The target was a volume per atom of 13.37 Å³, within 0.01 Å³, for Co3PtSi2Ge2 (Pm), to be reached by choosing the strain along [001] under uniaxial stress. The calculations were done with PET-OMat-S in UPET 0.3.1. Only -2, -1, 0, +1 and +2 % were available as settings for the runs.

The starting point was 0 %, where the value came out as 13.44 Å³. The value so far was too high. Since stretching a crystal usually gives it more volume, the next run used -2 %, which gave 13.37 Å³. Since this lay within the tolerance, the search was complete.